Question: which of 10 crystals of space group Pnma has a volume per atom of 12.511 Å³, within 0.600 Å³? The volume per atom is calculated for one candidate at a time, with PBEsol in VASP.

Known mean atomic masses of the candidates:

```
candidate  mean atomic mass (u)
PtSi                        112
Ti2O3                        29
CeSi                         84
Y2ZrO5                       44
CoB                          35
TlAgSe                      130
HfSn                        149
Bi2Se3                      131
GaAu                        133
Y2O3                         45
```

Guide for the choice: in earlier results for crystals of space group Pnma, mean atomic mass and volume per atom mostly rise together.

1. First candidate: PtSi, with a volume per atom of 14.892 Å³.
2. To bring the value down, Y2O3 is chosen (mean atomic mass 45 u, lower). Result: 12.525 Å³.

Match found. The search ends with this crystal.